Sought: the strain along [001] under uniaxial stress that brings the density of MgScNO (P4/mmm) to 4.120 g/cm³, within 0.005 g/cm³. Each run uses LDA in GPAW. Runs are restricted to -2.4, -1.2, 0, +1.2 and +2.4 %, and the search is confined to these settings.

A first run at 0 % yields 4.068 g/cm³. It is known that stretching a crystal usually lowers its density. Because the current value is too low, the next run used -2.4 % and obtained 4.121 g/cm³.

This is within the tolerance. The search is complete after two runs. Between the runs, interpolation puts exactly 4.120 g/cm³ at about -2.35 %.